### Searching crystals of space group P6/mmm that contain zinc for a given density of states near the Fermi level

The task: find, among 10 crystals of space group P6/mmm that contain zinc, a crystal whose density of states near the Fermi level is 0.335 states/eV per atom within 0.030 states/eV per atom. We run PBEsol in VASP 6.6.1, one candidate at a time.

Earlier calculations provide the volume per atom for every candidate, listed in the following table.

| candidate | volume per atom (Å³) |
|---|---|
| ScZn5 | 15.431 |
| Zn | 14.586 |
| LaZn5 | 17.420 |
| CaZn5 | 16.806 |
| Hf4Zn3 | 17.711 |
| CeZn2 | 19.102 |
| LiZn2 | 14.342 |
| LaZn2 | 21.463 |
| Mn3ZnGe2 | 14.429 |
| LaZn3Si2 | 17.667 |

Among crystals of space group P6/mmm that contain zinc, a larger volume per atom has mostly gone with a higher density of states near the Fermi level in earlier results. That guides which candidate we try.

The first candidate is LiZn2, and its density of states near the Fermi level comes out as 0.256 states/eV per atom. Since that is too low, we choose Zn, with a larger volume per atom of 14.586 Å³, and obtain 0.308 states/eV per atom. This is the crystal we were after, found after two runs.